Among 10 crystals that contain calcium, we look for one whose effective hole mass equals 4.47 mₑ, within 0.10 mₑ, calculating one candidate after another with PBE in Quantum ESPRESSO. All calculations use structures relaxed beforehand with PBEsol. Earlier calculations give the band gap of each candidate, as listed below.

| candidate | structure | band gap (eV) |
|---|---|---|
| CaZn2As2 | P-3m1 | 0.50 |
| Ca4As2Se | P-6m2 | 1.19 |
| CaPbTe2 | R-3m | 1.48 |
| CaMg2As2 | P-3m1 | 1.21 |
| CaMnO3 | R-3 | 1.72 |
| CaCd2As2 | P-3m1 | 0.36 |
| CaLiSb | P4/nmm | 0.76 |
| SrCaO2 | Pnma | 3.24 |
| Ca2ZnN2 | I4/mmm | 0.72 |
| CaHfMoO6 | P312 | 2.70 |

Among crystals that contain calcium, a larger band gap mostly goes with a larger effective hole mass, according to earlier results. The search uses this to choose among the candidates.

1. We start with CaZn2As2, which gives 0.15 mₑ.
2. The result lies below the target. We move to a larger band gap and take CaHfMoO6 (2.70 eV), which yields 4.45 mₑ.

With this result, the crystal matches the target, and the search finishes.